Among 10 crystals that contain tin, we seek one with a maximum zone-centre phonon frequency without LO shift of 504.83 cm⁻¹ to within 20.00 cm⁻¹, calculating the maximum zone-centre phonon frequency without LO shift with PET-MAD-S 1.6+D3(BJ) in UPET 0.3.1 for one candidate at a time. Previously computed values of the mean nearest-neighbour distance are collected for all candidates in the following table.

\begin{tabular}{lr}
\hline
candidate & mean nearest-neighbour distance (Å) \\
\hline
SrCa2SnF8 (P4mm) & 2.228 \\
ZrPtSn2Se8 (P2/m) & 2.606 \\
Sn4SeS7 (P3m1) & 2.584 \\
SnPbBiP (R3m) & 2.668 \\
Cs2SnI6 (Fm-3m) & 3.144 \\
Si4SnC5 (R3m) & 1.897 \\
Sr2SnPbF8 (P4mm) & 2.282 \\
GeSnO4 (Cmmm) & 1.917 \\
Sn4SeS7 (Pm) & 2.575 \\
SnO2 (P4\_2/nmc) & 2.019 \\
\hline
\end{tabular}

Earlier results for crystals that contain tin indicate that those with a larger mean nearest-neighbour distance mostly have a lower maximum zone-centre phonon frequency without LO shift, and this trend guides the choice of candidates. For the first candidate, GeSnO4, the calculated maximum zone-centre phonon frequency without LO shift is 811.30 cm⁻¹. With the value too high, a larger mean nearest-neighbour distance is sought, and Sr2SnPbF8 (2.282 Å) is selected. It returns 498.46 cm⁻¹. The result agrees with 504.83 cm⁻¹ within the tolerance, so this crystal is the one sought.